### Selecting a crystal with a target transverse speed of sound from crystals of space group R3m

The aim is to identify, among 15 crystals of space group R3m, one with a transverse speed of sound of 2.01 km/s within 0.08 km/s, and to this end the candidates are calculated one at a time with PET-OMAD-S in UPET 0.3.1.

Each candidate's mean atomic mass is available beforehand and is given in the following table.

| candidate | mean atomic mass (u) |
|---|---|
| Si9Ge | 33 |
| Li3NbTe3S | 66 |
| NiS | 45 |
| Ga2In2Sb3P | 96 |
| GaIn4As5 | 90 |
| Al2AsP | 40 |
| NaScTeS | 57 |
| Al3Ga2AsP4 | 42 |
| Al3In2P5 | 47 |
| Ga4CdBi4S | 126 |
| HfTiN2 | 64 |
| Ga3InBi3P | 123 |
| ZnCd2HgSe2S2 | 89 |
| GaSbP6 | 47 |
| Li2CdGe2Sn | 65 |

Among crystals of space group R3m, a higher mean atomic mass has mostly gone together with a lower transverse speed of sound in earlier results, which provides a guide for the search. The search begins with GaSbP6, whose transverse speed of sound comes out as 2.82 km/s. The result lies above the target, so the next candidate should have a higher mean atomic mass. This is Li3NbTe3S, whose mean atomic mass is 66 u, and it yields 1.14 km/s. From a straight line through the last two results, the target should correspond to a mean atomic mass of roughly 56 u, and the nearest remaining candidate, NaScTeS with 57 u, gives 2.57 km/s. Drawing a straight line through the two most recent results places the target near a mean atomic mass of 61 u, so HfTiN2, the closest of those left at 64 u, is calculated next and yields 3.03 km/s. With HfTiN2, the result moves away from the target rather than towards it, indicating that the mean atomic mass is not the whole story. The search continues with the remaining candidates. With the value too high, the next choice is Li2CdGe2Sn, which has a higher mean atomic mass of 65 u and gives 2.02 km/s. The search therefore ends with this crystal, which matches the target of 2.01 km/s after five runs.